### Screening of films that contain aluminium for a specified surface energy

We sought to identify which of 12 films that contain aluminium has a surface energy of 0.81 J/m², to within 0.04 J/m², by calculating the surface energy of one candidate at a time with MEAM in LAMMPS 22 Jul 2025. The mean nearest-neighbour distance of each candidate, as obtained in earlier calculations, appears in the table below.

```json
[
  {"candidate": "Al5CoNi4(110)", "crystal structure": "P4/mmm", "film": "4.0 Å", "mean nearest-neighbour distance (Å)": 2.435},
  {"candidate": "MgAl5(010)", "crystal structure": "C2/m", "film": "5.8 Å", "mean nearest-neighbour distance (Å)": 2.819},
  {"candidate": "TiAl3Ni2(10-10)", "crystal structure": "P-3m1", "film": "9.7 Å", "mean nearest-neighbour distance (Å)": 2.506},
  {"candidate": "MgAl7(11-20)", "crystal structure": "R-3m", "film": "5.8 Å", "mean nearest-neighbour distance (Å)": 2.823},
  {"candidate": "TiAlNi2(110)", "crystal structure": "Heusler", "film": "4.1 Å", "mean nearest-neighbour distance (Å)": 2.500},
  {"candidate": "Al2Pt(111)", "crystal structure": "antifluorite", "film": "13.6 Å", "mean nearest-neighbour distance (Å)": 2.552},
  {"candidate": "Al3Ni2(0001)", "crystal structure": "P-3m1", "film": "19.7 Å", "mean nearest-neighbour distance (Å)": 2.446},
  {"candidate": "Al3Co(111)", "crystal structure": "Cu3Au type", "film": "8.7 Å", "mean nearest-neighbour distance (Å)": 2.592},
  {"candidate": "AlNi(110)", "crystal structure": "CsCl type", "film": "6.1 Å", "mean nearest-neighbour distance (Å)": 2.489},
  {"candidate": "Al4Ni3(001)", "crystal structure": "C2/m", "film": "12.4 Å", "mean nearest-neighbour distance (Å)": 2.489},
  {"candidate": "AlNi3(311)", "crystal structure": "Cu3Au type", "film": "4.2 Å", "mean nearest-neighbour distance (Å)": 2.435},
  {"candidate": "Al3Fe4(001)", "crystal structure": "I4/mmm", "film": "9.8 Å", "mean nearest-neighbour distance (Å)": 2.496}
]
```

For films that contain aluminium, previous calculations indicate that those with a larger mean nearest-neighbour distance mostly have a lower surface energy, and the next candidate was chosen on this basis.

We began with AlNi(110), for which the surface energy was calculated to be 1.65 J/m².

The result lies above the target. The next candidate, MgAl5(010), has a larger mean nearest-neighbour distance (2.819 Å) and gave 0.83 J/m².

As the value lies within the tolerance, this is the crystal sought, found after two runs.